Goal: a mean nearest-neighbour distance of 2.6426 Å for Li4BrCl3 (Cmmm), within 0.0010 Å, set by strain along [100] under uniaxial stress. All runs are revPBE calculations in VASP 6.6.1. Only the following settings are available for runs: -3, -2, -1 and 0 %.

At -3 %, the result is 2.6185 Å. Stretching a crystal usually moves its atoms apart. As the value is too low, -1 % is the next setting to try. It gives 2.6427 Å. The result lies within the tolerance, and no further runs are needed.